This page records a search for the shear strain between [100] and [001] that brings the band gap of ScAlN2 (P4/mmm) to 0.97 eV (tolerance 0.01 eV), using SCAN as implemented in VASP. Calculations are available only at 0, +1.5, +3 and +4.5 %.

Starting at 0 %, the calculation returns 1.12 eV.
The value from the first run, taken at an end of the range, was too high. Since the search cannot go further in that direction, it proceeds to +3 %, where the value is 1.03 eV.
From a linear estimate based on the last two runs, about +5.0 % is expected to give the target. The calculation is therefore run at +4.5 % and returns 0.97 eV.
At +4.5 %, the result of 0.97 eV is close enough to 0.97 eV, and the search is complete.